# Searching crystals of space group R3c that contain oxygen for a chosen volume per atom

There are 9 crystals of space group R3c that contain oxygen to choose from, and the one wanted has a volume per atom of 11.981 Å³, to within 0.100 Å³. Its volume per atom is found by calculations with LAK in VASP 6.6.1, done for one candidate after another.

Before the search starts, the mean atomic mass of each candidate is known. The values are given below.

| candidate | mean atomic mass (u) |
|---|---|
| AlBiO3 | 57 |
| AlInO3 | 38 |
| ZnSiO3 | 28 |
| NaTaO3 | 50 |
| LiNbO3 | 30 |
| AlGaO3 | 29 |
| LiTaO3 | 47 |
| ScBiO3 | 60 |
| ZnGeO3 | 37 |

Previous results for crystals of space group R3c that contain oxygen indicate that the volume per atom is mostly larger where the mean atomic mass is higher. This relation guided the search. The first candidate is AlGaO3, and its volume per atom comes out as 9.206 Å³. This is too low, so the next candidate has a higher mean atomic mass: NaTaO3, with 50 u. It gives 11.993 Å³. This result is close enough to the target of 11.981 Å³, so the search ends with this crystal after two runs.